The lattice parameter c of AlGa7N8 (Cm) should come to 5.4550 Å, within 0.0040 Å. The pressure that achieves this is sought with PBEsol in VASP. At 0, 2, 4, 6 and 8 GPa a run is possible, and at no other setting.

Starting at 0 GPa yields 5.4932 Å. The value so far is too high. Since pressure usually shortens the lattice parameters, the next setting is 4 GPa. It gives 5.4568 Å. Here the search ends, since the result is within the tolerance.